For AlGa3SbAs3 (Pmm2), the share of As replaced by P was sought at which the lattice parameter b equals 8.1865 Å to within 0.0080 Å, using tblite 0.8.0 with GFN1-xTB. No settings other than 0, 33.3, 66.7 and 100 % are accessible in the calculations.

Starting at 0 % gave 8.2114 Å.

A value that was too high was obtained with the first run, which used an extreme setting. Settings on one side only are left to be tried. 33.3 % was run next and yielded 8.1701 Å. It was found that 8.1865 Å falls between the results for 0 % and 33.3 %, which are neighbouring settings, while neither result is within the tolerance. The search was therefore ended without a match. 33.3 % is the closest, at 8.1701 Å. A linear estimate places the target at about 20 %.